Using SIESTA at the PBE level, I search for the biaxial strain in the (001) plane that brings the density of TaNbSe8 (P422) to 6.04 g/cm³, with a tolerance of 0.01 g/cm³. The settings available to me were 0, +0.8, +1.6 and +2.4 %, and I have no results in between.

At +1.6 %, the first calculation yields 6.13 g/cm³.

At this point my result was too high. It is known that stretching a crystal usually lowers its density, so the next setting I chose was +2.4 %, and it yielded 6.04 g/cm³. This is close enough to 6.04 g/cm³ to meet the tolerance, and I stopped there.